The runs below search for the pressure that gives Ge2Sn2Se3S (Pm) a minimum direct gap of 0.723 eV, allowing 0.004 eV either way. They were done with rev-vdW-DF2 in VASP 6.6.1. The settings covered by the runs are 0, 1, 2, 3 and 4 GPa. No other settings can be checked with this data.

The first setting tried is 0 GPa, and the result is 0.809 eV.

The search started at one end of the available settings. That first value is too high, so the remaining candidates all lie on one side, and 1 GPa comes next. Its result is 0.773 eV.

A straight line through the last two runs reaches the target at about 2.4 GPa. The nearest available setting is 2 GPa, which gives 0.749 eV.

Drawing a straight line through the last two results puts the target near 3.1 GPa. The closest setting that can be used is 3 GPa, and it gives 0.732 eV.

The direction was right, but the step was too short. The next run, at 4 GPa, gives 0.711 eV.

The results for 3 GPa and 4 GPa bracket the target of 0.723 eV. These are neighbouring settings, and neither gives a result inside the tolerance. The best available is 3 GPa, which gives 0.732 eV. Drawing a straight line between the two results, the target would be reached at about 3.4 GPa.

The runs described above are summarised in the table below, in the order in which they were performed.

```
pressure (GPa)  minimum direct gap (eV)
0                                 0.809
1                                 0.773
2                                 0.749
3                                 0.732
4                                 0.711
```